Density of MoTeSe (P-6m2) and the biaxial strain in the (0001) plane required for a given value

This entry determines, by calculations with rev-vdW-DF2 in Quantum ESPRESSO, the biaxial strain in the (0001) plane that brings the density of MoTeSe (P-6m2) to 7.04 g/cm³ within 0.02 g/cm³. Only the settings 0, +1.2, +2.4 and +3.6 % may be used for the runs.

Starting at 0 %, one obtains 7.29 g/cm³. The value so far is too high. Since stretching a crystal usually lowers its density, the next setting is +1.2 %, which gives 7.16 g/cm³. A straight line through the last two runs reaches the target at about +2.3 %. The nearest available setting, +2.4 %, gives 7.03 g/cm³. This falls within the tolerance of the target, so the search ends.